The task is to find, among 14 crystals that contain platinum, a crystal whose density is 5.73 g/cm³ to within 0.40 g/cm³. I run PBE calculations in VASP for one candidate after another. The following list shows the mean atomic mass of all candidates, which is available before the search begins.

\begin{tabular}{lr}
\hline
candidate & mean atomic mass (u) \\
\hline
CoPtSe2 (R-3m) & 103.0 \\
CuAu2Pt3 (C2/m) & 173.8 \\
Pt2GePb (Pmn2\_1) & 167.5 \\
Li2Al4NiPt (R-3m) & 46.9 \\
PdPt2Te3 (Cmc2\_1) & 146.6 \\
Ga2Pd5Pt (I4/mmm) & 108.3 \\
LiPt2 (cubic Laves) & 132.4 \\
Co2PdPt (Pmmm) & 104.8 \\
Pd5Pt (Pmmm) & 121.2 \\
In2Pt10CS (Pmmm) & 158.9 \\
CoNi2Pt3Si3 (P3m1) & 94.0 \\
Zn3TlPt3Sn (Amm2) & 138.1 \\
Al5Co2Pt3 (C2/m) & 83.8 \\
AuPd2Pt12 (C2/m) & 183.4 \\
\hline
\end{tabular}

Among crystals that contain platinum, a higher mean atomic mass mostly goes with a higher density, as earlier results show. This tells me which candidate to try. I start with Al5Co2Pt3, whose density comes out as 10.27 g/cm³. That is too high, so I turn to a crystal with a lower mean atomic mass: Li2Al4NiPt, whose mean atomic mass is 46.9 u. It gives 5.80 g/cm³. This crystal meets the requirement, so no further candidates need to be checked.